Which of 12 crystals of space group Pmm2 has a formation energy of -0.233 eV/atom, within 0.050 eV/atom? We calculate the formation energy one candidate at a time with optB88-vdW in CP2K.

Below, each candidate is given with its mean nearest-neighbour distance from prior calculations.

```
candidate   mean nearest-neighbour distance (Å)
V2WMoS8                                  2.3770
ZrTiMo2Si4                               2.5833
ReMo3Te8                                 2.7485
TaW2MoS8                                 2.4386
Ti2BrN2Cl                                2.1850
TiWMo2Se8                                2.5589
TiTa2MoS8                                2.4514
AlGaSbAs                                 2.5659
TaW2MoTe8                                2.7795
TaNbW2Se8                                2.5890
TaW2MoSe8                                2.5749
W3MoSi7Ge                                2.6101
```

Guided by earlier results for crystals of space group Pmm2, in which the formation energy is mostly higher where the mean nearest-neighbour distance is larger, the search proceeds accordingly.

For ReMo3Te8, the first candidate, the formation energy comes out as -0.055 eV/atom.

This is too high, so a crystal with a smaller mean nearest-neighbour distance follows: W3MoSi7Ge, with 2.6101 Å. It gives -0.090 eV/atom.

The value is too high. Next comes AlGaSbAs, with a smaller mean nearest-neighbour distance of 2.5659 Å, giving -0.324 eV/atom.

The last two results, joined by a straight line, point to a mean nearest-neighbour distance of roughly 2.5831 Å. ZrTiMo2Si4, with 2.5833 Å, is nearest among those left and returns -0.230 eV/atom.

With the target of -0.233 eV/atom met, this crystal is the one sought, found after four runs.